We want to find the biaxial strain in the (001) plane at which Mg2GeSnN4 (Pc) has a density of 4.539 g/cm³, within 0.009 g/cm³. The runs are done with PET-OMat-S in UPET. Keep in mind that calculations are available only at -1, 0, +1 and +2 %, so the answer has to be one of these settings.

Starting at +1 %, we find 4.600 g/cm³.

So far the result is too high. Recall that stretching a crystal usually lowers its density. Following that, we try +2 % next and obtain 4.538 g/cm³.

The run at +2 % gives 4.538 g/cm³ and meets the target of 4.539 g/cm³, after two runs.

Interpolated between the runs we made, the setting for exactly 4.539 g/cm³ is about +1.98 %.